**Finding the right biaxial strain in the (0001) plane for a chosen in-plane stress in Si3Sn (R3m)**

The goal is an in-plane stress of 1.208 GPa for Si3Sn (R3m), give or take 0.200 GPa. The question is what biaxial strain in the (0001) plane gets there. We use PBEsol calculations in the unnamed plane-wave code to find out. Runs were possible at a fixed set of settings only. These were -1.5, -0.75, +0.75 and +1.5 %.

The search begins at +1.5 %, with a result of 2.194 GPa.

The current value is too high. Here the physics helps, since more stretching needs more tensile stress. The next setting is therefore +0.75 %. It gives 1.078 GPa.

The value is within the tolerance. No further runs are needed.

To hit 1.208 GPa exactly, the setting would be roughly +0.837 %, judging by interpolation between the runs.